To determine the pressure that gives WTeS (R3m) a volume per atom of 20.87 Å³ (within 0.06 Å³), I performed calculations with vdW-DF-cx in SIESTA. Calculations are available only at the following settings: 0, 1, 2 and 4 GPa.

The first run, at 0 GPa, gives 21.25 Å³.

The search has so far produced a value that is too high. As pressure lowers the volume per atom, the setting to try next is 2 GPa. Its result is 20.58 Å³.

Drawing a straight line through the two most recent points, I expect the target at about 1.1 GPa. The nearest setting I can use is 1 GPa, giving 20.89 Å³.

This lies within the tolerance of the target, so I end the search here, after three runs.